The task is to find, among 11 crystals of space group Pm, one with a formation energy of -0.183 eV/atom, give or take 0.030 eV/atom. Candidates are calculated one by one with PBEsol in VASP 6.6.1. The table that follows sets out the volume per atom for each candidate, taken from earlier calculations.

| candidate | volume per atom (Å³) |
|---|---|
| PdPtSiGe | 15.374 |
| Cd4Se3S | 27.347 |
| TiSiGeN4 | 12.155 |
| TiTaNbC3 | 10.655 |
| Ni3WSi3Ge | 12.876 |
| AlGa2As2P | 21.879 |
| FeOsSb3As | 19.188 |
| AlGaIn6As8 | 26.858 |
| Al4Ga3InN8 | 11.379 |
| KNaH2O2 | 13.157 |
| CuAgPdSn | 15.876 |

Earlier results for crystals of space group Pm show that those with a larger volume per atom mostly have a higher formation energy as well, which helps to guide the choice. The first candidate is KNaH2O2, with a formation energy of -1.335 eV/atom. The last result is too low. Going to a larger volume per atom means AlGaIn6As8, with 26.858 Å³, and its result is -0.211 eV/atom. This is the crystal being sought, so the search ends here.